This section determines the biaxial strain in the (0001) plane at which the mean nearest-neighbour distance of SnPb4Se3S2 (R-3m) reaches 3.0014 Å, within 0.0020 Å. The question is answered by calculations with r2SCAN in VASP. Only the settings -2, -1, 0, +1 and +2 % are accessible to calculation.

A first calculation is carried out at 0 % and returns 3.0107 Å.

It is known that stretching a crystal usually moves its atoms apart. As the value at this stage is too high, the search proceeds to −2 %, which gives 2.9903 Å.

The last two runs, joined by a straight line, indicate the target at roughly −0.9 %. The closest setting that can be used is −1 %, where the result is 3.0003 Å.

The value falls within the accepted tolerance, which brings the search to an end after three runs.

For reference, the runs are tabulated below in the order of their execution.

| strain (%) | mean nearest-neighbour distance (Å) |
|---|---|
| 0 | 3.0107 |
| −2 | 2.9903 |
| −1 | 3.0003 |